We want to find the pressure at which ScAlMgO4 (R3m) has a lattice parameter c of 24.4346 Å, to within 0.0200 Å. The calculations use PET-OMAD-S in UPET. Keep in mind that the runs are limited to 0, 2, 4 and 8 GPa.

The first run, at 0 GPa, gives 24.8246 Å.

The current value is too high. From physics, pressure usually shortens the lattice parameters, so the search moves on to 4 GPa. The result is 24.6218 Å.

The last two runs, joined by a straight line, point to roughly 7.7 GPa. We take 8 GPa, the nearest option, which gives 24.4350 Å.

This is within the tolerance, and no further runs are needed.